Worked example: the pressure at which BaNaTiBiO6 (F-43m) reaches a given minimum direct gap

Here the pressure is varied until the minimum direct gap of BaNaTiBiO6 (F-43m) lies within 0.030 eV of 1.560 eV. Every run uses LDA and the unnamed program. Runs are available at 0, 3, 6 and 12 GPa only, so the answer must be sought among these settings.

We begin at 0 GPa and obtain 1.024 eV. With the first run made at a limit of the range and its value too low, settings on only one side are left for consideration. 6 GPa is selected next. The result is 1.316 eV. A linear estimate from the last two runs puts the target at roughly 11.0 GPa. The nearest setting we can use is 12 GPa, and there the result is 1.581 eV. We are within the tolerance, so the search is complete.